Here, 14 crystals that contain niobium are candidates for a formation energy of -2.9693 eV/atom, with a tolerance of 0.1000 eV/atom. Their formation energies are calculated singly with PBEsol, run in the unnamed plane-wave code, until one fits.

Previous calculations have established the mean nearest-neighbour distance of all the candidates, which are summarised in the table below.

| candidate | structure | mean nearest-neighbour distance (Å) |
|---|---|---|
| ZrHfNb2O8 | C222 | 2.041 |
| Nb3VCN3 | P3m1 | 2.168 |
| TaNbVN3 | P-6 | 2.049 |
| HfTaNb2N4 | P3m1 | 2.193 |
| TaNb6N7 | R-3 | 2.149 |
| NbAgS3 | R3 | 2.367 |
| Ta4NbMo3C6 | Pm | 2.143 |
| TiNb2Ru3 | P4/mmm | 2.676 |
| BaSr3Nb2Al2O12 | I4mm | 2.088 |
| Nb3C2 | P-3m1 | 2.161 |
| Nb4CN2 | I4/mmm | 2.138 |
| TiNbMo2 | Heusler | 2.737 |
| Zr3NbN4 | P-6m2 | 2.236 |
| TiNbRhMo | F-43m | 2.710 |

The choice of candidates is guided by a trend seen in earlier results for crystals that contain niobium, in which a larger mean nearest-neighbour distance is mostly accompanied by a higher formation energy.

For Nb3C2, the first crystal examined, the result is -0.5758 eV/atom.

The last result lies above the target, which points to a crystal with a smaller mean nearest-neighbour distance. ZrHfNb2O8, at 2.041 Å, produces -2.9578 eV/atom.

This crystal is therefore the one sought, and the search ends here.